## Which thickness of a film with (11-20) faces brings Hg2TeSe (R3m) to the wanted electron affinity?

At which thickness of a film with (11-20) faces does the electron affinity of Hg2TeSe (R3m) come to 4.43 eV, within 0.04 eV? We run PBEsol calculations in Quantum ESPRESSO 7.5 to find out. At present the workflow accepts just the settings 4.5, 6.7, 9 and 11.2 Å.

The first result is 4.73 eV, at 11.2 Å.

At the outermost setting the first run gives a value that is too high. The remaining candidates all lie on one side, and the next run, with 6.7 Å, gives 4.42 eV.

The run at 6.7 Å gives 4.42 eV and meets the target of 4.43 eV. The search takes two runs.